The task: find the pressure that gives CdCu2SnTe4 (I-42m) a lattice parameter c of 12.21 Å, within 0.01 Å. We use PET-OMAD-S in UPET. The available runs use 0, 0.5, 1 and 1.5 GPa, and nothing lies in between.

The search begins at 0 GPa, which gives 12.29 Å.

The current result is too high. Since pressure usually shortens the lattice parameters, the next run moves to 0.5 GPa, which gives 12.25 Å.

A straight line through the last two runs reaches the target at about 1.00 GPa. The nearest available setting is 1 GPa, and it gives 12.21 Å.

That is close enough to the target of 12.21 Å, and the search ends here.